Which of 12 crystals of space group P2_1/m has a maximum zone-centre phonon frequency without LO shift of 442.2 cm⁻¹, within 30.0 cm⁻¹? We calculate the maximum zone-centre phonon frequency without LO shift for one candidate at a time, with PET-MAD-S 1.6 in UPET 0.3.1. The table below shows the bulk modulus for each candidate, taken from earlier calculations.

| candidate | bulk modulus (GPa) |
|---|---|
| CdSb2 | 37.79 |
| CuAg2Sn | 87.50 |
| Al2CuAu | 100.98 |
| Ti2AlCu | 108.67 |
| GeSn2N4 | 137.91 |
| PdPtSi2 | 156.61 |
| NbWSi4 | 176.37 |
| NbMoAs2 | 141.73 |
| NbMoTe3 | 59.30 |
| HfTaSi2 | 172.17 |
| PtIrSi2 | 174.99 |
| WMoO6 | 114.47 |

Earlier results for crystals of space group P2_1/m show that those with a higher bulk modulus mostly have a higher maximum zone-centre phonon frequency without LO shift. We use this to guide the choice. Candidate one is PdPtSi2. The calculation gives 380.6 cm⁻¹. Too low. HfTaSi2 has a higher bulk modulus, 172.17 GPa. Its result is 448.3 cm⁻¹. This is the crystal we are looking for, so the search ends.